A chosen linear thermal expansion coefficient at 300 K sought among crystals of three elements

Calculations with PBEsol in Quantum ESPRESSO were used to find, among 13 crystals of three elements, one whose linear thermal expansion coefficient at 300 K is 4.9 ×10⁻⁶/K, within 0.9 ×10⁻⁶/K. One candidate was calculated at a time. The Debye temperature of each candidate is known from earlier calculations and is listed below.

| candidate | structure | elastic Debye temperature (K) |
|---|---|---|
| Al3Ru4Si | Im-3m | 548.10 |
| LiInSn | half-Heusler | 236.32 |
| SiGe3O8 | Immm | 799.00 |
| Al3As2N | Cmc2_1 | 463.11 |
| HfTiN2 | P4/mmm | 646.84 |
| Y4SeS3 | Pm-3m | 348.40 |
| GaAlN2 | I-42d | 723.75 |
| HgPb3F8 | Pm-3m | 214.92 |
| ScInN2 | P4/mmm | 621.68 |
| GaAl3As4 | P-4m2 | 366.57 |
| TlAgSe | Pnma | 145.49 |
| AlB3N4 | Cm | 1380.91 |
| KZnAs | P6_3/mmc | 285.32 |

The candidates were chosen with the help of earlier results for crystals of three elements, in which a higher Debye temperature mostly goes together with a smaller linear thermal expansion coefficient at 300 K.

The search was started with ScInN2, which gave 9.7 ×10⁻⁶/K. Too high a result was obtained, and the next candidate, SiGe3O8, was picked for its higher Debye temperature of 799.00 K. Its result is 5.4 ×10⁻⁶/K. This crystal is therefore the one that was looked for, and the search was ended there.